**Matching a desired shear modulus across crystals that contain selenium**

Calculations with UPET 0.3.1 at the PET-MAD-S 1.6+D3(BJ) level were carried out candidate by candidate to find which of 14 crystals that contain selenium has a shear modulus of 26.2 GPa within 0.5 GPa.

The following table collects the volumes per atom of the candidates, which are known from earlier calculations.

| candidate | structure | volume per atom (Å³) |
|---|---|---|
| Mo4Te2SeS5 | Pm | 20.05 |
| Sb4TeSe3S2 | Cm | 27.21 |
| Bi4Te2Se3S | C2/m | 30.18 |
| Bi2Se3 | R-3m | 28.79 |
| Cd3Hg2Se2S3 | R3m | 26.61 |
| HfPtSe4 | C2/m | 23.51 |
| Mg4TeSeS2 | Pm | 25.61 |
| ZrSn3Se8 | P-3m1 | 26.02 |
| Cd4HgTe4Se | Imm2 | 33.35 |
| Li3BiSe3 | R3c | 22.13 |
| Cd2TeSe | P-4m2 | 31.42 |
| In2SeS | P-3m1 | 27.81 |
| BaCd2SeC | P3m1 | 23.35 |
| ZrHfSe2S2 | P3m1 | 23.82 |

Earlier results for crystals that contain selenium show that those with a larger volume per atom mostly have a lower shear modulus. This guides the choice among the candidates.

1. Calculated first, ZrHfSe2S2 has a shear modulus of 22.0 GPa.
2. The value lies below the target, and the next candidate, Mo4Te2SeS5, has a smaller volume per atom of 20.05 Å³. It yields 26.4 GPa.

With this result, the search has found the crystal it was looking for, after two runs.